Matching a target effective hole mass within crystals that contain boron

Using PBE in GPAW 26.7.0, the effective hole mass was computed candidate by candidate to find, among 16 crystals that contain boron, one at 0.197 mₑ within 0.040 mₑ. The geometries were taken from an earlier relaxation with PBEsol.

Values of the band gap from earlier calculations were available for all candidates and are given below.

| candidate | structure | band gap (eV) |
|---|---|---|
| Nb2B2SO7 | Cm | 1.113 |
| ScBN2 | P3m1 | 1.981 |
| GaInB2N4 | P3m1 | 0.595 |
| AlGaBP3 | P3m1 | 0.904 |
| AlBSbP | P3m1 | 0.732 |
| Al2GaBN4 | P3m1 | 3.518 |
| InBN2 | P3m1 | 0.812 |
| AlB2Sb2As | P3m1 | 0.696 |
| Al2In3BSb3P3 | P31m | 0.417 |
| Al2B2AsP3 | Amm2 | 0.471 |
| InB3N4 | P-43m | 3.450 |
| Y2GaBN4 | P3m1 | 0.626 |
| ScGaB2N4 | P-42m | 2.321 |
| BSbO4 | I4_1/amd | 1.652 |
| BPSe4 | I-4 | 0.970 |
| Al3InB2P6 | Cm | 0.459 |

The selection relied on a trend observed earlier for crystals that contain boron: where the band gap was larger, the effective hole mass was mostly larger as well. For AlGaBP3, calculated first, the effective hole mass came out as 0.280 mₑ. As the result was too high, AlBSbP followed, with a smaller band gap of 0.732 eV. It gave 0.280 mₑ. This result was too high, so a crystal with a smaller band gap was taken next: GaInB2N4, with 0.595 eV, gave 0.538 mₑ. The calculation for GaInB2N4 departed from the rule of thumb and moved the result away from the target, showing that more than the band gap mattered. We continued the search. Since the value exceeded the target, the next candidate was chosen with a smaller band gap. The calculation for Al2In3BSb3P3 (0.417 eV) yielded 0.171 mₑ. The search among crystals ended here, as this candidate matched the target within the tolerance.